Using PBEsol in VASP 6.6.1, runs at several settings of the strain along [001] under uniaxial stress are made until the volume per atom of Na5LiSe6 (P-62m) lies within 0.02 Å³ of 24.24 Å³. The available settings are limited to -1.6, -0.8, 0, +0.8 and +1.6 %.

The search begins at 0 %, with a result of 24.40 Å³.

The value so far is too high. Since stretching a crystal usually gives it more volume, the next setting is -1.6 %, which gives 24.20 Å³.

With the target bracketed by the runs at -1.6 % and 0 %, the next setting is -0.8 %, which gives 24.30 Å³.

Since 24.24 Å³ falls between the results for the neighbouring settings -1.6 % and -0.8 %, and neither result is within the tolerance, no setting is accepted. The closest is -1.6 %, with 24.20 Å³. A straight line through both results meets the target at about -1.28 %.